This brief looks among 12 cadmium vacancies for one with a defect formation energy of 2.032 eV, with a tolerance of 0.090 eV. Runs use PET-OMat-S in UPET, one candidate at a time.

Known outward shifts of the neighbours from earlier calculations, one per candidate:

| candidate | crystal structure | defect | mean outward shift of neighbours (Å) |
|---|---|---|---|
| Mg2ZnCd2Te5 | Cm | Cd vacancy (site 1 of 2), cell of 29 atoms | -0.207 |
| Cd4Te2SeS | P3m1 | Cd vacancy (next to 4 Te), cell of 31 atoms | -0.234 |
| Cd2HgS3 | P3m1 | Cd vacancy (site 2 of 2), cell of 23 atoms | -0.034 |
| ZnCd2Hg2S5 | Cm | Cd vacancy (site 1 of 2), cell of 49 atoms | -0.151 |
| CdCu2SnTe4 | I-42m | Cd vacancy, cell of 31 atoms | -0.229 |
| Cd3Se2S | I-4m2 | Cd vacancy (next to 4 Se), cell of 29 atoms | -0.199 |
| In2CdS4 | spinel | Cd vacancy, cell of 27 atoms | -0.001 |
| Mg2ZnCd4HgTe8 | Imm2 | Cd vacancy, cell of 31 atoms | -0.201 |
| Zn2Cd2SeS3 | P3m1 | Cd vacancy (site 1 of 2), cell of 31 atoms | -0.063 |
| Al8Cd2NiPt | P2/m | Cd vacancy (site 2 of 2), cell of 23 atoms | -0.326 |
| MgZnCd2TeS3 | Pm | Cd vacancy (next to 3 S and 1 Te), cell of 31 atoms | -0.146 |
| Cd8TeSe7 | Cm | Cd vacancy (site 3 of 8), cell of 31 atoms | -0.200 |

Earlier results for cadmium vacancies show that those with a larger outward shift of the neighbours mostly have a higher defect formation energy. I use this to guide the choice. I start with the Cd vacancy in MgZnCd2TeS3, which gives 3.065 eV. That is too high, so I turn to a crystal with a smaller outward shift of the neighbours: the Cd vacancy in Cd4Te2SeS, at -0.234 Å. It gives 2.056 eV. This crystal fits the requirement. Search complete.